Looking for the right volume per atom among crystals of space group I-43m

Which of 11 crystals of space group I-43m has a volume per atom of 14.09 Å³, within 0.30 Å³? Calculations with PBE+U in VASP, one candidate at a time, can find out. Known values of mean atomic mass for all candidates are collected below.

```
candidate   mean atomic mass (u)
GdMg16Ga12                  47.7
VAg3O3                      60.4
Ga4Ni3O6F6                  35.0
Mn3As4O6F6                  35.5
Mn3P4O6F6                   26.2
Gd3Pt4Ge4                  140.2
Mg3Cr4O6F6                  25.8
Mn3Bi4O6F6                  63.7
Cr6Cd4O13                   42.2
Co3Sb4O6F6                  46.0
Mn3Sb4O6F6                  45.4
```

Earlier results for crystals of space group I-43m show that those with a higher mean atomic mass mostly have a larger volume per atom as well, which helps guide the choice.

The search starts with Mn3P4O6F6, which gives 15.23 Å³. Too high, then. Next is Mg3Cr4O6F6, whose mean atomic mass of 25.8 u is lower, and it yields 13.98 Å³. This is the crystal the search was looking for, found after two runs.